Finding the pressure that gives CoRuMo4 (R-3m) a chosen density

At what pressure does the density of CoRuMo4 (R-3m) come to 9.670 g/cm³, within 0.010 g/cm³? I answered this with LDA calculations in SIESTA 5.4.2. The calculations were limited to the settings 0, 1.5, 3 and 6 GPa. Any answer therefore refers to one of these values rather than to a point in between.

I started at 0 GPa, which gives 9.601 g/cm³. It is known that pressure raises the density. As the result up to this point was too low, this pointed towards 3 GPa, which gave 9.726 g/cm³. The last two runs, joined by a straight line, point to about 1.7 GPa. At 1.5 GPa, the closest setting to that, the value is 9.665 g/cm³. This is close enough to 9.670 g/cm³ to meet the tolerance, and so the search ended.